The question was which of 10 crystals of two elements had a mean nearest-neighbour distance of 2.35 Å, within 0.03 Å. The mean nearest-neighbour distance was calculated for one candidate at a time with PBE+D4 in CP2K 2026.2. The mean atomic mass was already known for each candidate and is listed below.

```
candidate	structure	mean atomic mass (u)
GaP	wurtzite	50
Se2S	C2	63
CsH	rock salt	67
AlP	zinc blende	29
BP	wurtzite	21
CuSe	P4_2/mmc	71
MgTe	NiAs type	76
GaTe	P-6m2	99
AlAg	C2/m	67
AgCl	rock salt	72
```

Earlier results for crystals of two elements showed that those with a higher mean atomic mass mostly had a larger mean nearest-neighbour distance, and this guided the choice of candidates.

For the first candidate, AlAg, the result was 2.75 Å. Too high. The search moved to a lower mean atomic mass and chose GaP, at 50 u, which gave 2.36 Å. The result for GaP, 2.36 Å, met the target, so no further candidates were calculated.